Calculations with PBEsol in VASP are carried out on 13 crystals of space group Fm-3m, one at a time, to find one with a maximum zone-centre phonon frequency without LO shift of 849.4 cm⁻¹, within 20.0 cm⁻¹.

Values of the volume per atom from earlier calculations are available for each candidate and are shown in the table below.

```
candidate   volume per atom (Å³)
Cs2ZrI6                     42.7
Sr2AgIO6                    14.1
Li2TlBiCl6                  35.0
Na2PtCl6                    23.7
Mg2Sc6C                     21.3
ScPb2BiO6                   14.1
TiCu3                       12.5
KLaHf2O6                    13.6
Sr2HfPbO6                   14.4
Sr2TaGaO6                   12.3
Rb2PtH6                     16.6
Ca2NiWO6                    11.6
ZrSn2PbO6                   14.5
```

In earlier results for crystals of space group Fm-3m, those with a larger volume per atom have mostly shown a lower maximum zone-centre phonon frequency without LO shift. The search makes use of this relation when selecting candidates.

Cs2ZrI6 is taken as the first candidate. The calculated maximum zone-centre phonon frequency without LO shift is 179.9 cm⁻¹. Being below the target, this result points to a crystal with a smaller volume per atom. Li2TlBiCl6, whose volume per atom is 35.0 Å³, gives 273.2 cm⁻¹. The value lies below the target. The search therefore moves to Na2PtCl6, whose volume per atom of 23.7 Å³ is smaller, and obtains 360.3 cm⁻¹. This is too low, so a crystal with a smaller volume per atom is chosen next: Sr2AgIO6, with a volume per atom of 14.1 Å³. It gives 617.9 cm⁻¹. Since the result falls short of the target, the next candidate should have a smaller volume per atom. Ca2NiWO6, at 11.6 Å³, is selected and yields 886.7 cm⁻¹. Fitting a straight line to the last two points gives a volume per atom of roughly 11.9 Å³ for the target. Among the candidates left, Sr2TaGaO6, with 12.3 Å³, is closest. Its result is 860.0 cm⁻¹. This is the crystal that was sought, and the search concludes here.